**Determination of the pressure at which Si3N4 (I-43d) attains a target minimum direct gap**

The aim was to find the pressure for which the minimum direct gap of Si3N4 (I-43d) equals 4.24 eV to within 0.01 eV. To this end, LDA calculations were run with Quantum ESPRESSO 7.5. Structural relaxation had been performed with PBEsol before the calculations reported here. Runs are available at 0, 3, 6 and 12 GPa only.

A first calculation was made at 3 GPa, yielding 4.15 eV.

With the value below the target and only one run available, a second point was required. At 0 GPa, 4.11 eV was obtained.

A linear estimate from the two most recent runs gives about 9.7 GPa. Since 12 GPa is the nearest available setting, it was used. The result was 4.23 eV.

This lies within the tolerance, and the search is ended.

The following table lists every run in the sequence in which it was carried out.

```
pressure (GPa)  minimum direct gap (eV)
3                                  4.15
0                                  4.11
12                                 4.23
```